The net spin moment per atom as a search criterion across crystals of three elements

We search 12 crystals of three elements for a net spin moment per atom of 0.13 μB. The tolerance is 0.03 μB. Candidates are calculated one after the other with PBE+rVV10L in VASP. We used structures relaxed with PBEsol. The density of states near the Fermi level of the candidates, from earlier calculations, is listed below.

```
candidate,structure,DOS within 0.2 eV of the Fermi level (states/eV per atom)
SrRuS3,Imma,0.770
K3CoF6,Fm-3m,0.754
CrFeGe,P-62m,0.819
YScFe4,F-43m,0.822
Mn3Zn4Fe,P4/mmm,0.628
VWO5,Amm2,0.349
RuPbO3,cubic perovskite,0.533
LaFeO3,R-3c,0.536
TiTaO4,Cmmm,0.515
TiVO4,Cmmm,0.473
CaRuO3,cubic perovskite,0.415
SrRuO3,I4/mcm,0.464
```

This trend holds for crystals of three elements in earlier results: a higher density of states near the Fermi level mostly means a larger net spin moment per atom. It guides the next choice.

First, RuPbO3: the net spin moment per atom is 0.30 μB. This is too high, so a crystal with a lower density of states near the Fermi level is next: TiVO4, with 0.473 states/eV per atom. It gives 0.17 μB. A straight line gives about 0.455 states/eV per atom for the density of states near the Fermi level. Among the remaining crystals, SrRuO3 (0.464 states/eV per atom) is nearest. The result is 0.35 μB. For SrRuO3, the value went the wrong way. The density of states near the Fermi level alone does not decide the result. We continue. Since the value is too high, we try VWO5. Its density of states near the Fermi level of 0.349 states/eV per atom is lower. The result is 0.11 μB. The result is close enough to 0.13 μB, so this is the crystal looked for.